For GaSb (wurtzite), the aim was to find the biaxial strain in the (0001) plane at which the volume per atom came to 29.629 Å³, to within 0.080 Å³. This was done by calculations with PBEsol, using VASP. No settings other than 0, +1.2, +2.4 and +3.6 % could be used for the runs.

The value obtained in the first run, at 0 %, was 28.513 Å³. The current result was too low. As stretching a crystal usually gives it more volume, the setting was moved to +1.2 %, where the value came out at 29.065 Å³. The last two runs, joined by a straight line, pointed to about +2.4 %. The next run was therefore made at +2.4 %, the nearest setting available, and gave 29.585 Å³. With this value inside the tolerance, the search was complete after three runs.